Finding the biaxial strain in the (001) plane that gives AlGa3O6 (Cm) a chosen in-plane stress

Our target is an in-plane stress of 5.728 GPa for AlGa3O6 (Cm), with a tolerance of 1.000 GPa. The setting we vary is the biaxial strain in the (001) plane, and each run uses PET-OMat-S in UPET. The available settings are -3, -1.5, +1.5 and +3 %. Calculations at any other setting cannot be requested.

The first run, at −3 %, gives −9.381 GPa.

So far the result is too low, and more stretching needs more tensile stress. The search therefore moves to +1.5 %, on the side that corrects this, and obtains 5.034 GPa. With that, the target is reached within the tolerance and the workflow stops.